Finding the pressure at which CsRbPtCl6 (F-43m) has a desired band gap

To establish the pressure at which the band gap of CsRbPtCl6 (F-43m) equaled 1.663 eV to within 0.020 eV, a series of revPBE calculations was run in GPAW. Structural relaxation had been performed beforehand with PBE. Only the settings 0, 1.5, 3, 4.5 and 6 GPa were available for the calculations.

We started at 0 GPa and obtained 1.991 eV. An extreme setting was used first, and its result was too high. This left settings on one side only. Of these, 1.5 GPa was calculated next, with a result of 1.832 eV. A linear estimate based on the last two runs gave about 3.1 GPa, and the next calculation was made at the nearest setting, 3 GPa. It gave 1.713 eV.

Since the last change was in the correct direction but too small, we continued to 6 GPa and obtained 1.536 eV. A straight line through the last two runs reached the target at about 3.8 GPa. The nearest available setting, 4.5 GPa, gave 1.617 eV. Although the target of 1.663 eV lay between the results for the neighbouring settings 3 GPa and 4.5 GPa, neither was within the tolerance, and the search therefore found no suitable setting. The best result was 1.617 eV, for 4.5 GPa. Interpolating linearly between the two gave an estimate of about 3.8 GPa.